Tuning the in-plane stress of MoN (P6_3/mmc) by biaxial strain in the (0001) plane

At which biaxial strain in the (0001) plane does the in-plane stress of MoN (P6_3/mmc) come to -10.721 GPa, to within 1.000 GPa? Calculations with PET-OMAD-S in UPET are used to find out. Runs are limited to -1.6, -0.8, +0.8 and +1.6 %.

The search starts at +0.8 %, with a result of 4.582 GPa. Given that the present value is too high and that more stretching needs more tensile stress, the appropriate next setting is -1.6 %. It gives -10.160 GPa. This is within the tolerance, and the search ends.